The goal is to find the biaxial strain in the (001) plane that brings the mean nearest-neighbour distance of Si5GeN8 (Pm) to 1.716 Å, with a tolerance of 0.002 Å. Each run is a PET-MAD-S 1.6 calculation in UPET. You can only run the calculation at the following settings: -3, -1.5, 0, +1.5 and +3 %.

We start at 0 % and get 1.737 Å. We move to -1.5 %, since the value so far is too high and stretching a crystal usually moves its atoms apart. This run gives 1.728 Å. From a straight line through the last two points, the target should lie near -3.5 %. The closest setting we can use is -3 %, and there the result is 1.717 Å. That meets the target of 1.716 Å within the tolerance, and the search ends.